Electronic permittivity of AgI (wurtzite) as a function of share of Ag replaced by Li

Calculations with PBEsol in VASP 6.6.1 are used to find the share of Ag replaced by Li at which AgI (wurtzite) attains an electronic permittivity of 3.593, to within 0.080. Calculations are available only at the settings 16.7, 66.7, 83.3 and 100 %.

At 16.7 %, the initial run gives 4.958. The value from the first run, made at the end of the available range, is too high. The search accordingly moves to the settings that remain on one side, beginning with 66.7 %, which gives 3.859. The last two runs, joined by a straight line, point to roughly 79 %. At 83.3 %, the closest setting that can be used, the result is 3.569. The result therefore matches the target of 3.593 within the tolerance, and no further runs are needed.